Target mean nearest-neighbour distance among crystals of space group C2/c

I look among 12 crystals of space group C2/c for one with a mean nearest-neighbour distance of 1.397 Å within 0.060 Å, calculating each candidate in turn with PBEsol in GPAW 26.7.0. For all candidates, the mean atomic mass is known in advance:

```
candidate  mean atomic mass (u)
SiO2                       20.0
FeH2SO5                    18.9
Mn5B2                      42.3
AlInSe2                    74.9
K3Bi2                     107.1
GeSn3                     107.2
SnO2                       50.2
MgGeO3                     29.0
K2HfF6                     41.2
CO2                        14.7
AgS                        70.0
GeO2                       34.9
```

My choice was guided by earlier results for crystals of space group C2/c. In these, a higher mean atomic mass mostly comes with a larger mean nearest-neighbour distance. For AgS, the first candidate, I get 2.415 Å. That is too high, so I take a crystal with a lower mean atomic mass next: FeH2SO5, with 18.9 u. It gives 1.393 Å. With this result, the search is complete. This is the crystal I was after.